For NbRuO4 (Cmmm), we look for the pressure that brings the lattice parameter a to 6.4712 Å, within 0.0100 Å. The runs are done with PBE in VASP. Runs can only be done at 0, 5, 10 and 15 GPa. Nothing in between is available.

The first run, at 15 GPa, gives 6.4141 Å.

We know that pressure usually shortens the lattice parameters. With the value so far too low, the next setting to try is 10 GPa. It gives 6.4687 Å.

This lies within the tolerance, and the search ends.